Which of 13 films that contain nitrogen has an electron affinity of 3.495 eV, within 0.060 eV, is determined by calculating the electron affinity of one candidate at a time with WC in SIESTA 5.4.2. The candidates and their band gap, known from earlier calculations, are as follows.

```
candidate       crystal structure                     film  band gap (eV)
MgZn2N2(11-20)              P-3m1                    6.6 Å          0.683
In3As2N(100)                 Imm2                    4.0 Å          1.662
CdCN2(110)                  I-42d                    6.9 Å          2.655
Si3N4(0001)                P6_3/m                    5.8 Å          2.210
Ta3N5(010)                   Cmcm                   10.2 Å          1.304
In2PN(11-20)                 P3m1                    7.8 Å          0.736
MgSnN2(11-20)               P-6m2                    3.7 Å          0.375
ScAlInN3(100)                   –  10 Å, Sc at the surface          1.637
Y2Si3N4O3(100)            P-42_1m                    7.6 Å          1.390
AlGaInN3(100)                   –  10 Å, Ga at the surface          1.099
AlInSbN3(100)                   –  10 Å, Sb at the surface          1.920
AlInSbN(11-20)               P3m1                    3.9 Å          1.506
AlIn2N3(100)                    –  10 Å, In at the surface          0.902
```

For films that contain nitrogen, earlier results indicate that the electron affinity is mostly smaller where the band gap is larger. This trend is used to select the next candidate. Starting with MgSnN2(11-20), the calculated electron affinity is 4.279 eV. With the value too high, the next choice is AlIn2N3(100), whose band gap of 0.902 eV is larger. The calculation gives 4.317 eV. For AlIn2N3(100), the result departs from the target instead of approaching it. This indicates that the band gap does not account for everything. The search continues nonetheless. Since the value exceeds the target, the search moves to a larger band gap and takes AlInSbN(11-20) (1.506 eV). Its result is 3.486 eV. This meets the target within the tolerance, and the crystal sought is thus identified.